The question was which of these 12 crystals that contain aluminium reaches an effective electron mass of 0.31 mₑ, give or take 0.02 mₑ. I worked through them one by one with PBEsol in Quantum ESPRESSO.

Here is the minimum direct gap for each candidate, taken from earlier calculations:

```
candidate   structure  minimum direct gap (eV)
AlPO4             I-4                     5.76
Al4In2As5P         Cm                     1.16
AlAs         wurtzite                     1.68
Al5GaN6            R3                     3.67
Al3CuP2Se2      P-4m2                     0.89
Al4GeO8          C2/m                     3.95
Al2Ga2Sb3P      P-4m2                     0.64
MgAlGaO4         Imma                     3.92
BaAlGaO3F2      P-62c                     4.06
LaScAl2O6      P4/mmm                     2.50
YAl2GaN4         P2/m                     1.38
Sc3AlInN5        I4mm                     0.30
```

From what we already know about crystals that contain aluminium, a larger effective electron mass usually comes with a larger minimum direct gap. That guided the next pick.

The first candidate was YAl2GaN4. Its effective electron mass is 0.27 mₑ. That was too low. I tried AlAs next, with a minimum direct gap of 1.68 eV, which is larger, and found 0.30 mₑ. So this one fits, and I did not need to look further.